**Screening sheets that contain selenium for a target in-plane Young's modulus**

The task is to find, among 13 sheets that contain selenium, a crystal whose in-plane Young's modulus is 80.7 N/m to within 3.0 N/m. The in-plane Young's modulus is computed with PBEsol in Quantum ESPRESSO 7.5, one crystal after another. From earlier calculations we have the following values of mean nearest-neighbour distance for the candidates.

```
candidate  mean nearest-neighbour distance (Å)
In2SeS                                    2.58
ReSeS                                     2.43
MoSeS                                     2.43
WMoSe4                                    2.52
HfSeS                                     2.58
TaSe2                                     2.58
Al2SeS                                    2.38
ZrSe2                                     2.67
Tl2Se                                     2.99
InSe                                      2.65
GeSe2                                     2.55
TiSe2                                     2.53
NbSe2                                     2.59
```

For sheets that contain selenium, earlier results suggest a simple rule: a larger mean nearest-neighbour distance usually means a lower in-plane Young's modulus. We let this rule steer the search. Our first candidate, Tl2Se, gives 10.3 N/m. The result is below target, so ZrSe2, with a smaller mean nearest-neighbour distance of 2.67 Å, is next. It gives 64.3 N/m. As the value falls short of the target, the next candidate is chosen with a smaller mean nearest-neighbour distance. This is NbSe2 (2.59 Å), which yields 82.7 N/m. This is the crystal that meets the target of 80.7 N/m, so the search is complete.